# Biaxial strain in the (0001) plane as a control on the band gap of MgCdTe2 (R3m)

At which biaxial strain in the (0001) plane does the band gap of MgCdTe2 (R3m) come to 1.241 eV, within 0.007 eV? We answer this with PBEsol calculations in VASP 6.6.1. Runs are available at -0.75, 0, +0.75 and +1.5 % and at no other setting.

Our first run uses 0 % and returns 1.276 eV. Since the value exceeds the target and one run gives no direction, we add a run at +1.5 %. It returns 1.141 eV. With the target between the values at 0 % and +1.5 %, we try +0.75 %, between the two, and get 1.240 eV. The value is close enough to the target, so the search concludes after three runs.

We collect all runs in the following table, in the order in which they are made.

| strain (%) | band gap (eV) |
|---|---|
| 0 | 1.276 |
| 1.5 | 1.141 |
| 0.75 | 1.240 |